In this example we wanted to know at which share of In replaced by Ga the lattice parameter c of In2O3 (R-3c) reached 13.9287 Å, within 0.0600 Å. We answered this with PBE calculations in VASP 6.6.1. We restricted ourselves to 0, 25, 50, 75 and 100 %, because no calculations could be carried out at any other setting.

At 50 %, the first calculation gave 14.0446 Å. The result was too high. With only one point we could not know which way to go, so a second run at 0 % followed. It gave 14.7681 Å. The value moved in the wrong direction, so the next run was on the other side, at 75 %. It gave 13.8982 Å. This was within the tolerance, so the search stopped here.